The aim was to find the strain along [111] under uniaxial stress at which the band gap of ZnS (zinc blende) reached 1.958 eV, within 0.006 eV. This was determined by calculations with WC in ABINIT. The calculations were restricted to 0, +0.8, +1.6 and +2.4 %, and no other settings were available.

Starting at 0 %, the calculation gave a value of 2.042 eV.

Because the opening run sat at an extreme of the range and its result exceeded the target, the search continued from the one side left open. Setting +1.6 % was tried next and yielded 1.962 eV. As this was within the tolerance, the search stopped at that point.